The aim is to find the strain along [11-20] under uniaxial stress that brings the mean nearest-neighbour distance of SnC (P6_3mc) to 2.1629 Å, to within 0.0006 Å. Calculations use LDA in VASP. Any run has to use one of -1.6, -0.8, 0, +0.8 and +1.6 %.

At 0 %, the first result is 2.1730 Å. It is known that stretching a crystal usually moves its atoms apart. As the current value is too high, the search moves to −0.8 % and obtains 2.1678 Å. A straight line through the last two runs reaches the target at about −1.55 %. The nearest available setting is −1.6 %, which gives 2.1627 Å. With 2.1627 Å at −1.6 %, the target of 2.1629 Å is met after three runs.